The aim is a crystal among 11 crystals that contain fluorine whose minimum direct gap is 3.212 eV, within 0.100 eV. The minimum direct gap is obtained with PBE in CP2K 2026.2 for one candidate after another.

Earlier calculations give the formation energy for every candidate, as listed below.

```
candidate   structure  formation energy (eV/atom)
NaScF4           R-3m                     −3.5100
KNa2ScF6        Fm-3m                     −3.0900
BaCaCl2F2        R-3m                     −2.9252
K4PdPtF12        R-3m                     −2.1330
BaMgF4         P4/mmm                     −3.4135
CsNaPb2F6          R3                     −2.4773
CaCdF4         P4/mmm                     −3.0332
Na2BrF         P4/mmm                     −1.9876
Rb4PdPtF12       R-3m                     −2.1474
Li4PdPtF12       R-3m                     −1.9135
CaCuF3           P2/m                     −2.6223
```

Earlier data on crystals that contain fluorine show that the minimum direct gap is mostly smaller where the formation energy is higher. This holds for crystals that contain fluorine and directs the search.

For CaCdF4, the first candidate, the minimum direct gap comes out as 4.232 eV. The target lies below this value, so CaCuF3, at a higher formation energy of −2.6223 eV/atom, is calculated next: 2.354 eV. A linear estimate from the last two results gives a formation energy of about −2.8100 eV/atom. Of the remaining candidates, BaCaCl2F2 (−2.9252 eV/atom) is closest. It yields 3.163 eV. This crystal meets the target of 3.212 eV, so the search stops here.